# Adjusting strain along [100] under uniaxial stress to reach a set mean nearest-neighbour distance for Ga2SnTe (I-42d)

Runs with PET-OMat-S in UPET 0.3.1 are used to locate the strain along [100] under uniaxial stress at which the mean nearest-neighbour distance of Ga2SnTe (I-42d) equals 2.705 Å, within 0.001 Å. Only the following settings are open for runs: -1.5, 0, +1.5 and +3 %.

At 0 % the first run gives 2.702 Å. So far the value is too low. The next run uses +3 %, chosen because stretching a crystal usually moves its atoms apart. It gives 2.710 Å. From a linear estimate through the last two points, the target lies at about +1.1 %. The nearest setting available is +1.5 %, which gives 2.705 Å. That meets the target 2.705 Å within tolerance. Search stopped after three runs.